The aim here is to find the biaxial strain in the (0001) plane at which the minimum direct gap of Ga2In2Se3S (P3m1) comes to 1.49 eV, within 0.05 eV. Each step is an HSE06@PBE calculation run in GPAW 26.7.0. The crystal structures had been relaxed beforehand with a different method, PBE+D3(BJ). Since calculations could be done at -2.4, -1.2, 0, +1.2 and +2.4 % only, the question must be answered among these values.

The search opens with a run at 0 %, which gives 1.23 eV. We are below the target, but one result is not enough to fix the direction. A run at -2.4 % gives 1.74 eV.

A linear estimate based on the last two results gives about -1.2 %. The closest setting available is -1.2 %, and there the result is 1.49 eV. Since this is within the tolerance of the target value, the search is complete after three runs.